We search 11 crystals that contain lanthanum for one whose formation energy equals −1.8839 eV/atom within 0.1000 eV/atom. Each candidate in turn gets a calculation with PBEsol in Quantum ESPRESSO.

The following table shows the mean atomic mass, known in advance for every candidate.

| candidate | mean atomic mass (u) |
|---|---|
| SrLaInO4 (I4mm) | 57.9 |
| LaNiC2 (Amm2) | 55.4 |
| LaScO3 (P2/m) | 46.4 |
| Ca2LaTaN4 (I-4m2) | 57.0 |
| LaHfCoAu (Amm2) | 143.3 |
| NaLaS2 (I4_1/amd) | 56.5 |
| La4SeSO4 (C2/m) | 73.1 |
| LaCu2Si2 (I4/mmm) | 64.4 |
| LaFeBi2O6 (R3) | 70.9 |
| SrLaCd4 (F-43m) | 112.7 |
| SrLa3 (Cu3Au type) | 126.1 |

Earlier results for crystals that contain lanthanum guide the search. In these crystals, the formation energy is mostly higher when the mean atomic mass is higher.

For LaScO3, the first candidate, the calculated formation energy is −3.4295 eV/atom. Too low, so we pick a crystal with a higher mean atomic mass, namely LaFeBi2O6 at 70.9 u. It yields −1.7169 eV/atom. A straight line through the last two results puts the target at a mean atomic mass of about 68.5 u. Among the crystals left, LaCu2Si2 comes nearest with 64.4 u, and it gives −0.6379 eV/atom. Against the rule of thumb, LaCu2Si2 takes us further from the target. The mean atomic mass does not decide the outcome alone. Since the value is too high, we choose NaLaS2, with a lower mean atomic mass of 56.5 u. The calculation gives −1.8705 eV/atom. With this result, the search has found the crystal it needs.